The biaxial strain in the (0001) plane is sought at which TiCrCN (R3m) has a density of 6.010 g/cm³, to within 0.020 g/cm³. The density is calculated with PBEsol using VASP. Calculations are available only at the following settings: -2, -1, 0, +1 and +2 %.

Starting at 0 %, the calculation returns 5.833 g/cm³. It is known that stretching a crystal usually lowers its density. As the value was too low, the search moved to -2 %, and the result was 6.003 g/cm³. The result agrees with the target of 6.010 g/cm³ within the tolerance, so no further runs were made.